The aim here is to find the biaxial strain in the (0001) plane at which the band gap of TiPBr (P3m1) reaches 1.02 eV, within 0.01 eV. The calculations use PBE+D3(BJ) in GPAW. Only the settings -1.5, -1, -0.5 and 0 % were available for the calculations.

We start at 0 %, which gives 1.11 eV. Because the starting setting was already at the edge of the range, a result that is too high leaves the search with only one direction to move in. Trying −1 % next gives 1.02 eV. With this result inside the tolerance, we can stop the search.